This search covers 8 crystals that contain gallium. It seeks a band gap of 4.668 eV (tolerance 0.200 eV) and calculates it with HSE06 in VASP 6.6.1 for one candidate at a time. Structures were relaxed beforehand with PBEsol. Known mean atomic masses of the candidates:

```
candidate,structure,mean atomic mass (u)
GaSbTe2Se,C2,105.13
Ga2O3,R-3c,37.49
GaN,rock salt,41.87
GaAl3As4,Pmm2,56.29
GaAl3N4,P-43m,25.84
Al4Ga5InSb10,Pm,89.45
GaInBi2,P-4m2,150.63
Y2AlGaN4,Imma,41.32
```

Earlier results show a pattern for crystals that contain gallium. Those with a higher mean atomic mass mostly have a smaller band gap, which guides the next pick.

For GaAl3As4, the first candidate, the result is 2.117 eV. Below the target. A lower mean atomic mass is tried with GaAl3N4 (25.84 u), which gives 4.638 eV. This crystal is the one looked for, found after two runs.